In this part we want to find the strain along [001] under uniaxial stress at which the volume per atom of MnNiSb (half-Heusler) reaches 17.127 Å³, within 0.010 Å³. To answer this we ran calculations with PBE in VASP. Our choice was restricted to the settings we could actually run, which were -1.2, 0, +1.2 and +2.4 %.

The run at 0 % comes out at 17.192 Å³. So far the value is too high. We know that stretching a crystal usually gives it more volume, so the next step was -1.2 %, which gave 17.123 Å³. This is close enough to 17.127 Å³, and we are done after two runs.